At which biaxial strain in the (001) plane does LiZnPS4 (I-4) reach a volume per atom of 20.573 Å³, within 0.040 Å³? We determine this by PBEsol calculations with VASP. No settings other than -4.5, -3, -1.5 and 0 % can be used for a run.

We start at -4.5 % and obtain 20.070 Å³. Known from physics: stretching a crystal usually gives it more volume. With the current value too low, the search moves to -1.5 % and obtains 20.571 Å³. This lies within the tolerance around the target of 20.573 Å³, so the search ends after two runs.